I looked for a crystal with a minimum direct gap of 0.537 eV, within 0.100 eV, among 11 crystals that contain gallium, working through them one at a time with WC in GPAW. Before these calculations, the structures were relaxed with r2SCAN. The mean atomic mass was known beforehand for all candidates, and I have listed it in the table below.

```
candidate           mean atomic mass (u)
GaInN2 (R-3m)                      53.14
GaAs (zinc blende)                 72.32
ScGa2InO6 (R3)                     39.52
GaInO3 (C2/m)                      46.51
NbGaO4 (C2/m)                      37.77
GaTlSe2 (I4/mcm)                  108.01
AlGaAg2Te4 (I-4)                  102.86
Ga3InN4 (P3m1)                     47.50
TaGaO4 (C2/m)                      52.44
AlGaInP3 (Cm)                      50.74
Al2Ga3InN6 (Cm)                    38.50
```

The choice was guided by earlier results for crystals that contain gallium, where those with a higher mean atomic mass mostly have a smaller minimum direct gap.

To begin with I took GaTlSe2, which gave 0.378 eV.

That is too low, so next I took a crystal with a lower mean atomic mass: AlGaAg2Te4, whose mean atomic mass is 102.86 u. It gave 0.611 eV.

That makes this crystal the one being looked for, and the search stops here.